# Notes on biaxial strain in the (001) plane and the target in-plane stress of KLaTi2O6 (Amm2)

Question: at which biaxial strain in the (001) plane does the in-plane stress of KLaTi2O6 (Amm2) reach 3.81 GPa, within 0.80 GPa? Calculations with PBEsol in VASP 6.6.1 are used to find out. Calculations are limited to -2, -1, +1 and +2 %.

Starting at -1 %, the calculation gives -4.01 GPa.

More stretching needs more tensile stress. With the value too low, that points to +2 % as the next setting. Result: 7.04 GPa.

A straight line through the last two runs reaches the target at about +1.1 %. The nearest available setting is +1 %, which gives 3.69 GPa.

This meets the target of 3.81 GPa. Search ends.